We have 9 elemental crystals and want the one whose product of resistivity and mean free path is 5.937 ×10⁻¹⁶ Ω m², give or take 0.200 ×10⁻¹⁶ Ω m². Each candidate is calculated separately with rev-vdW-DF2 in VASP 6.6.1.

For each candidate, the Fermi velocity is known from earlier work. The table lists them.

```
candidate  structure  mean Fermi velocity (×10⁵ m/s)
Ag               fcc                          14.114
Mg               hcp                           9.965
Hf               fcc                           4.738
Nb               bcc                           5.523
Ti               fcc                           3.500
Li               bcc                           8.373
Ni               fcc                           2.796
Mo               bcc                           7.945
Pt               fcc                           4.125
```

Earlier results for elemental crystals show that those with a higher Fermi velocity mostly have a larger product of resistivity and mean free path. That is a useful guide when choosing the next candidate.

Starting with Li, the result is 9.483 ×10⁻¹⁶ Ω m². To bring the value down, the next candidate needs a lower Fermi velocity. That is Ni, with 2.796 ×10⁵ m/s, which gives 4.058 ×10⁻¹⁶ Ω m². A straight line through the last two results puts the target at a Fermi velocity of about 4.728 ×10⁵ m/s. Of the remaining candidates, Hf comes nearest (4.738 ×10⁵ m/s), and it gives 5.948 ×10⁻¹⁶ Ω m². So this crystal is the one, found after three runs.